### Finding a density match among crystals of space group I4/mmm

Which of 13 crystals of space group I4/mmm has a density of 9.36 g/cm³, within 0.20 g/cm³? Candidates are calculated one by one with LDA in GPAW.

Mean atomic mass, already available, per candidate:

```
candidate	mean atomic mass (u)
LuOs2Si2	122
Al2Pt	83
MoGe2	80
ScCu2Si2	46
BaPd2P2	82
NbAs2	81
LaPd2Si2	82
SrPd2P2	72
Ba2PbO4	78
Nb4N3	59
CaPd2P2	63
ZrH2	31
YC2	38
```

Among crystals of space group I4/mmm, earlier results link a higher mean atomic mass to a higher density in most cases. The search uses this to pick the next candidate.

ZrH2 is run first and gives 5.91 g/cm³. This lies below the target. A crystal with a higher mean atomic mass is tried next: SrPd2P2, at 72 u. The result is 7.16 g/cm³. Result too low. Next candidate Al2Pt, mean atomic mass 83 u, higher than before. Result 9.41 g/cm³. The result is close enough to 9.36 g/cm³, so this crystal is the one. Search finished.